### The strain along [110] under uniaxial stress at which BaTiO3 (cubic perovskite) reaches a chosen volume per atom

Using r2SCAN in VASP, we calculate the volume per atom of BaTiO3 (cubic perovskite) at several values of the strain along [110] under uniaxial stress until it reaches 12.740 Å³, within 0.005 Å³. Calculations are available only at -0.5, 0, +0.5 and +1 %, so the answer has to be chosen from among these settings.

Starting at 0 %, the result is 12.776 Å³.

As the value we have is too high, we use the fact that stretching a crystal usually gives it more volume to decide where to go next. This points to -0.5 %, for which the calculation gives 12.741 Å³.

This is within the tolerance, so the search ends here after two runs.